## Finding the biaxial strain in the (001) plane that gives WMoSe2S2 (Pm) a chosen band gap

Calculations with GFN1-xTB, run in tblite 0.8.0, can tell us at which biaxial strain in the (001) plane the band gap of WMoSe2S2 (Pm) comes to 1.27 eV, within a tolerance of 0.01 eV. Only the following settings can be computed: -1.5, 0, +1.5 and +3 %.

At 0 %, the starting point, the result is 1.24 eV. This falls short of the target. One result alone cannot tell us the direction to go, so we try +1.5 % next and get 1.02 eV.

The wrong direction, as it turned out. A run at -1.5 %, on the other side, yields 1.27 eV. That result lies within the tolerance, and the search ends here, after three runs.